# A search over biaxial strain in the (001) plane for a chosen strain normal to the plane of NbVO5 (Cm)

Calculations with PBEsol in SIESTA were used to determine at which biaxial strain in the (001) plane the strain normal to the plane of NbVO5 (Cm) came to 0.730 %, within 0.200 %. The calculations were restricted to the settings -1.6, -0.8, +0.8 and +1.6 %, and no other values were accessible.

A first run was made at +0.8 % and gave -0.705 %.

The value so far was too low. Since a crystal that is stretched in a plane usually gets thinner across it, the next run used -0.8 %, which gave 0.835 %.

This met the target within the tolerance, which concluded the search.